Using PW91 in VASP 6.6.1, we seek the biaxial strain in the (100) plane for which the density of SiGe3O8 (P2/m) comes to 5.555 g/cm³, allowing a tolerance of 0.008 g/cm³. Only the settings -1, 0, +1 and +2 % were available for the calculations, and any answer must be drawn from them.

At 0 %, the initial run gives 5.509 g/cm³. The value so far was too low. Because stretching a crystal usually lowers its density, the next run used -1 %, which gave 5.559 g/cm³. The result falls within the tolerance, which ends the search after two runs.